This protocol describes a search through 10 crystals that contain phosphorus for a shear modulus of 120 GPa, within 3 GPa. The candidates are calculated one by one with VASP at the r2SCAN level. For each candidate, the volume per atom is known from previous calculations, as listed here.

```
candidate            volume per atom (Å³)
Zr2PC (P4/mmm)                     15.886
AlGaIn2As2P2 (Fmm2)                24.158
Ga2BAsP2 (I-4m2)                   17.881
GaIn2As2P (I-4m2)                  25.602
In3AsP2 (Imm2)                     26.617
In3AsP2 (I-4m2)                    26.623
B4P3N (P-43m)                      10.136
KSnPBr2 (P-6m2)                    31.981
Si3P4 (P-43m)                      18.686
Al3InP4 (P-43m)                    21.651
```

Among crystals that contain phosphorus, a larger volume per atom mostly goes with a lower shear modulus, as earlier results show. We use this to choose which candidate to calculate.

Run 1: B4P3N, which gives 195 GPa. Since we are above the target, we move to a larger volume per atom. Si3P4, at 18.686 Å³, gives 63 GPa. A straight line through the two latest points gives a volume per atom of about 14.994 Å³. The nearest candidate left is Zr2PC (15.886 Å³), which gives 119 GPa. This value matches the target of 120 GPa, so the crystal is the one sought, and we stop here.